## MgZn3O4 (I-42m): adjusting the biaxial strain in the (100) plane to obtain a set strain normal to the plane

The aim of this part was to find the biaxial strain in the (100) plane at which the strain normal to the plane of MgZn3O4 (I-42m) reached -2.05 %, within 0.20 %. To answer this, calculations were run with PET-OMat-S in UPET 0.3.1. Because runs were possible at -1.5, -0.75, +0.75 and +1.5 % only, the search was restricted to this set of settings.

The first run, at +0.75 %, gave -1.11 %. At this point the value was too high. From physics, a crystal that is stretched in a plane usually gets thinner across it. Following this, +1.5 % was run next and gave -2.19 %.

This met the target of -2.05 % within the tolerance, so the search was complete. From an interpolation between the runs, exactly -2.05 % would be reached at about +1.403 %.